Exercise: at which strain along [100] under uniaxial stress does the uniaxial stress of Fe2Co2BC (Pm) reach -2.673 GPa, within 0.500 GPa? We answer this with calculations using PBEsol in VASP. Calculations are available only at -3, -1.5, +1.5 and +3 %.

First, a run at +1.5 %. This gives 2.329 GPa. The value so far is too high. We know that more stretching needs more tensile stress. So the next setting is -3 %, on the side this points to. It gives -4.803 GPa.

The last two runs define a straight line. On it, the target lies at roughly -1.7 %. The closest setting we can use is -1.5 %, which gives -2.398 GPa. That is within the tolerance, and no further run is needed.

Here are the runs from this exercise, listed in the order they were made.

```
strain (%)  uniaxial stress (GPa)
1.5                         2.329
-3                         -4.803
-1.5                       -2.398
```